This search seeks the pressure for which Ga2GeS4 (R-3m) has a lattice parameter a of 3.5272 Å, with a tolerance of 0.0040 Å. Each run is an LDA calculation performed in SIESTA 5.4.2. Within this study, a crystal can be evaluated at 0, 2, 4 and 8 GPa only.

A first calculation is made at 0 GPa and returns 3.5710 Å.

So far the value is too high. It is known that pressure usually shortens the lattice parameters. The search therefore moves to 4 GPa, and the result is 3.5265 Å. This value satisfies the tolerance, and the search therefore ends.